For LaS (rock salt), I searched for the biaxial strain in the (001) plane that gives a density of 5.67 g/cm³ within 0.01 g/cm³, using calculations with PBE+D3(BJ) in Quantum ESPRESSO. Only 0, +1, +2 and +3 % could be used as settings in my runs.

At 0 %, where I began, the value came out as 5.78 g/cm³. The value so far was too high. Since stretching a crystal usually lowers its density, I moved to +2 %, which gave 5.58 g/cm³. A linear estimate from the last two runs put the target at about +1.1 %. I could not use that value exactly, so I ran +1 % instead and obtained 5.68 g/cm³. That is close enough to the target of 5.67 g/cm³, and the search ended after three runs.

The table below lists all of my runs in the order I made them.

```
strain (%)  density (g/cm³)
0                      5.78
2                      5.58
1                      5.68
```